Task: tune the share of Al replaced by Hg until Al5CuMo2 (P4/mmm) has a lattice parameter a of 3.754 Å, within 0.002 Å. All runs are PBEsol in VASP 6.6.1. The available settings are limited to 0, 5, 10 and 20 %, and the answer must be sought among these.

Starting point 5 %, result 3.751 Å. That falls short, but one run isn't enough to pick a direction. At 0 % we get 3.748 Å.

The linear estimate says about 10.0 %. We ran the nearest available setting, 10 %, and got 3.760 Å. So the available settings skip over the target: 5 % and 10 % are adjacent, their results straddle 3.754 Å, and both are outside the tolerance. Closest is 5 % at 3.751 Å. Linear interpolation between them suggests about 6.7 %.